## A survey of crystals that contain magnesium in pursuit of a target minimum direct gap

The task is to find, among 16 crystals that contain magnesium, one whose minimum direct gap equals 7.1 eV to within 0.2 eV. Candidates are calculated one after another with r2SCAN, using the unnamed plane-wave code.

The table below lists the candidates together with their mean nearest-neighbour distance, as obtained in earlier calculations.

| candidate | structure | mean nearest-neighbour distance (Å) |
|---|---|---|
| Mg2ZnCdO4 | P3m1 | 1.9887 |
| MgSnO3 | R-3 | 2.0378 |
| Mg3ZnS4 | P-43m | 2.3921 |
| Mg4TeSe2S | P3m1 | 2.5591 |
| Mg3In2O5F2 | I4/mmm | 2.0572 |
| Mg2ZnCd2S5 | Imm2 | 2.4399 |
| Mg3HgO4 | P2/m | 2.1549 |
| Ba3MgNb2O9 | P-3m1 | 2.1654 |
| MgO | R3m | 1.9726 |
| MgZn4Te5 | I-4m2 | 2.6670 |
| MgTiSe3 | R-3 | 2.5680 |
| Mg6TeS5 | C2 | 2.4780 |
| MgSiO3 | R-3 | 1.8100 |
| Mg2AlAgSe4 | I-42m | 2.4735 |
| Mg3As2 | P-3m1 | 2.6633 |
| Mg2SiGeO6 | R3 | 1.8468 |

Among crystals that contain magnesium, previous calculations indicate that a larger mean nearest-neighbour distance usually goes with a smaller minimum direct gap. This trend informs which candidate to examine next. The first calculation, for Mg3HgO4, yields 0.7 eV. Too low, then. Moving to a smaller mean nearest-neighbour distance leads to MgSiO3 (1.8100 Å), for which the calculation returns 7.2 eV. At 7.2 eV, the value for MgSiO3 satisfies the requirement, after two runs in all.